This search determined the thickness of a film with (101) faces at which the band gap of ZnGa2S4 (I-42m) equalled 3.09 eV within 0.02 eV, using HSE06@PBE in GPAW. The geometries used here came from an earlier relaxation with r2SCAN. The runs were restricted to the following settings: 4.7, 9.3, 14 and 18.6 Å.

The run at 18.6 Å came first and gave 3.01 eV. The first run, at an extreme setting, had fallen short of the target. With only one direction open, 14 Å came next. Its result was 3.09 eV. This lay within the tolerance, and no further settings were tried.